### The biaxial strain in the plane normal to [111] at which BN (zinc blende) reaches a given volume per atom

At what biaxial strain in the plane normal to [111] does the volume per atom of BN (zinc blende) come to 5.62 Å³, within 0.02 Å³? This is answered by calculations with LDA, carried out in the unnamed code. The data set contains runs for -2.5, -1.25, 0, +0.83 and +1.25 %, and for no other settings.

The search starts at +0.83 %, where the result is 5.83 Å³. The value so far is too high. Since stretching a crystal usually gives it more volume, the next run uses -1.25 %, which gives 5.61 Å³. This meets the target of 5.62 Å³ within the tolerance. The search took two runs in total. An interpolation between the runs puts the setting for exactly 5.62 Å³ at about -1.155 %.